# Search over pressure for a target maximum zone-centre phonon frequency without LO shift in LiGaTe2 (I-42d)

Below, the pressure is varied for LiGaTe2 (I-42d) until its maximum zone-centre phonon frequency without LO shift lies within 2.00 cm⁻¹ of 340.96 cm⁻¹. The calculations were done in UPET 0.3.1 with PET-OMAD-S. Calculations are available only at the following settings: 0, 0.5, 1 and 2 GPa.

At 0 GPa, the first run gives 325.44 cm⁻¹. With the first run at the edge of the range and its value too low, there is just one direction left. We continue with 0.5 GPa and obtain 341.59 cm⁻¹. This meets the target within the tolerance. In total the search took two runs.